## Target minimum direct gap of MgZnO2 (R3m): determination of the thickness of a film with (11-20) faces

At which thickness of a film with (11-20) faces does the minimum direct gap of MgZnO2 (R3m) reach 3.703 eV, within 0.010 eV? Calculations with HSEsol in VASP 6.6.1 answer this. All calculations use structures relaxed earlier with PBE. Runs can be performed at 4.9, 6.5, 8.2 and 9.8 Å and at no other setting.

Starting at 6.5 Å gives 3.659 eV. The result falls short of the target, and one run cannot show the way, so a run at 8.2 Å follows. It yields 3.553 eV. Wrong direction. The next run, on the other side at 4.9 Å, gives 3.700 eV. The target 3.703 eV is met within the tolerance, which ends the search after three runs.